Goal: find which of 12 crystals that contain palladium has a shear modulus of 21 GPa, within 1 GPa. We calculate the shear modulus one candidate at a time with PET-MAD-S 1.6 in UPET 0.3.1.

For each candidate, the volume per atom is already known from earlier calculations. The table collects these values.

| candidate | volume per atom (Å³) |
|---|---|
| Cs2PdPt2S4 (C2/m) | 27.4 |
| PdPtBr8 (Imm2) | 27.5 |
| Zn2Cd4PdPt (Pmm2) | 17.3 |
| Ag3Pd3Sn2 (Pmm2) | 17.3 |
| Cu3Ag2PdSn2 (Pm) | 15.9 |
| Y2PdPtBi2 (R3m) | 24.9 |
| YPdGe (half-Heusler) | 21.8 |
| CuPdSn2 (Pmma) | 19.5 |
| TiPdSi2 (P2_1/m) | 14.9 |
| GaPd2Sb (Pmn2_1) | 17.9 |
| AuPdSn8 (C222) | 24.9 |
| Li2Pd2PtSN8 (C2/m) | 10.6 |

The choice follows a trend from earlier results: in crystals that contain palladium, the volume per atom and shear modulus mostly move in opposite directions, so a larger volume per atom points to a lower shear modulus.

We start with Ag3Pd3Sn2 and get 27 GPa. Since the value is too high, we try CuPdSn2, which has a larger volume per atom (19.5 Å³). Result: 21 GPa. This is the crystal we want, and the search ends.